## Effective electron mass as a selection criterion for crystals that contain arsenic

The task is to find, among 11 crystals that contain arsenic, one with an effective electron mass of 0.290 mₑ ± 0.020 mₑ. The candidates are calculated one after another with PBEsol in SIESTA 5.4.2.

The table below gives the band gap of every candidate, taken from earlier calculations.

| candidate | band gap (eV) |
|---|---|
| Al2Ga3As4P (Cm) | 1.205 |
| LaAs3O9 (C222_1) | 2.913 |
| B5SbAs4 (R3m) | 0.773 |
| CaMg2As2 (P-3m1) | 1.246 |
| MgGeAsP (I2_12_12_1) | 1.064 |
| Al4As3P (Pmm2) | 1.233 |
| Tl3AsO3 (R3m) | 1.240 |
| AlGaIn3As2P3 (Cm) | 0.674 |
| PtAsN (P2_13) | 0.755 |
| Al4SbAs2P (R3m) | 0.394 |
| AlGa2SbAs2 (I-4m2) | 0.369 |

Among crystals that contain arsenic, earlier results show a common trend: the larger the band gap, the larger the effective electron mass, in most cases. This trend directs the search.

1. First, Al2Ga3As4P is calculated, with an effective electron mass of 0.080 mₑ.
2. This is too low, so a crystal with a larger band gap is taken next: CaMg2As2, with 1.246 eV. It gives 0.338 mₑ.
3. The result is above the target. The next candidate should have a smaller band gap, and Al4As3P (band gap 1.233 eV) gives 0.297 mₑ.

This matches the target of 0.290 mₑ within the tolerance. The crystal sought has been found.